## Searching crystals of space group P4/mmm for a target density

Using PBE+D3(BJ) in VASP 6.6.1, we calculate the density of 9 crystals of space group P4/mmm one by one until one reaches 6.641 g/cm³, within 0.100 g/cm³. The mean atomic mass of each candidate is already known and is listed in the table below.

\begin{tabular}{lr}
\hline
candidate & mean atomic mass (u) \\
\hline
InAg & 111 \\
CuBr2 & 74 \\
CuSe3 & 75 \\
CuCl2 & 45 \\
In2TeSe & 109 \\
CuI2 & 106 \\
Rb5PH2 & 58 \\
BaSnSO2 & 64 \\
CsRbSn2Br6 & 94 \\
\hline
\end{tabular}

Earlier data on crystals of space group P4/mmm show a tendency that helps here. Those with a higher mean atomic mass mostly also have a higher density, and the next candidate is chosen accordingly.

1. The search starts with Rb5PH2, which gives 2.613 g/cm³.
2. Because this is too low, we try CuI2, which has a higher mean atomic mass (106 u), and obtain 4.699 g/cm³.
3. The result falls short, and the next choice is InAg, whose mean atomic mass of 111 u is higher. It yields 9.199 g/cm³.
4. Joining the last two results by a straight line, the target falls at a mean atomic mass of roughly 108 u. Among those left, In2TeSe with 109 u is nearest, and its result is 6.614 g/cm³.

That is within the tolerance of the target, and this crystal is the one we wanted.